# Finding the share of S replaced by Se at which BaS (rock salt) reaches a target density

To find the share of S replaced by Se at which the density of BaS (rock salt) is 4.2 g/cm³, within 0.1 g/cm³, I ran a series of calculations with PBE in SIESTA 5.4.2. The settings open to us are 0, 25, 50, 75 and 100 %, and no other values can be run.

To begin with I tried 75 %, which gave 4.7 g/cm³. This was above the target, but with only one run I could not tell which direction to take, so I tried 50 % next and got 4.5 g/cm³. The change was in the right direction, only too small, so I moved further to 25 %. That gave 4.4 g/cm³. Going on in the same direction, to 0 %, seemed the natural next step, since the last one had not gone far enough. The result there was 4.2 g/cm³. Since this lies within the tolerance, the search was complete after four runs.